Target: a band gap of 2.112 eV, within 0.100 eV. The candidates are 14 crystals of four elements. Their band gap is calculated one by one with PBEsol in the unnamed plane-wave code.

For all candidates, the mean atomic mass is known in advance. The values follow.

\begin{tabular}{lr}
\hline
candidate & mean atomic mass (u) \\
\hline
Ni4CuAgSn2 (Pm) & 80 \\
AlGa2Au3O6 (C2/m) & 71 \\
Lu2NiSiS6 (P4/mmm) & 63 \\
Mg4ZrGeO8 (I-4) & 28 \\
TiGa2InSb4 (Pmm2) & 99 \\
Nb2Si2CN (P4mm) & 45 \\
Ti2Si3SnO12 (P1) & 27 \\
Al3CoRhRu (Amm2) & 57 \\
Ba2CaTi3O9 (P-3m1) & 40 \\
TaNb2VC4 (I-4m2) & 58 \\
Al2Ga3InN6 (P31m) & 38 \\
Ca2LaRuO6 (R-3) & 42 \\
AlGa3As2P2 (P-1) & 56 \\
Mg2SiSnN4 (I-4) & 31 \\
\hline
\end{tabular}

The candidates are crystals of four elements. For such crystals of four elements, earlier results link a higher mean atomic mass with a smaller band gap in most cases. The choice relies on this link.

The first candidate is Al3CoRhRu. Its band gap comes out at 0.000 eV. The value falls short. A lower mean atomic mass should help. Ti2Si3SnO12 has 27 u and gives 3.666 eV. The last two results define a straight line. It reaches the target at a mean atomic mass of roughly 40 u. Ba2CaTi3O9, at 40 u, is the nearest remaining crystal. It yields 1.820 eV. A straight line through the last two results puts the target at a mean atomic mass of about 38 u. Of the remaining candidates, Al2Ga3InN6 comes nearest, at 38 u. It gives 2.073 eV. That is the crystal looked for. No further candidates are needed.